The task is to find, among 14 crystals that contain platinum, one whose net spin moment per atom is 1.06 μB, within 0.06 μB. Candidates are calculated one after another with r2SCAN in the unnamed code. The crystal structures had been relaxed with PBEsol before these calculations. The table below lists the density of states near the Fermi level for each candidate, taken from earlier calculations.

| candidate | structure | DOS within 0.2 eV of the Fermi level (states/eV per atom) |
|---|---|---|
| Mn3Co2PtSb3 | P3m1 | 0.457 |
| FeNiPt2 | P4/mmm | 0.556 |
| CoCuPt2 | Pmmm | 0.578 |
| CoPt | R-3m | 0.867 |
| FeNi3PtRu3 | P-4m2 | 1.022 |
| FeCoNiPt | Pmmm | 0.477 |
| CoNi6Pt | R-3m | 1.004 |
| Fe5Co4Pt | P4/mmm | 0.416 |
| Ni6Pt | R-3m | 1.096 |
| CoNi2Pt | Cmmm | 0.820 |
| Fe4Pt | I4/mmm | 0.658 |
| FeCo2Pt | Pmmm | 0.810 |
| MnPt3 | Cu3Au type | 0.643 |
| CoPt | CsCl type | 0.789 |

Earlier results for crystals that contain platinum show that those with a higher density of states near the Fermi level mostly have a smaller net spin moment per atom. We use this to guide the choice.

The calculation for FeNi3PtRu3, our first candidate, gives a net spin moment per atom of 0.45 μB. The result is below the target, which points to a crystal with a lower density of states near the Fermi level. For FeCo2Pt, with a density of states near the Fermi level of 0.810 states/eV per atom, the value obtained is 1.75 μB. The linear estimate from the last two results points to a density of states near the Fermi level near 0.923 states/eV per atom. The nearest remaining crystal is CoPt (R-3m) (0.867 states/eV per atom), which gives 1.10 μB. The value is within the tolerance, so the search ends with this crystal after three runs.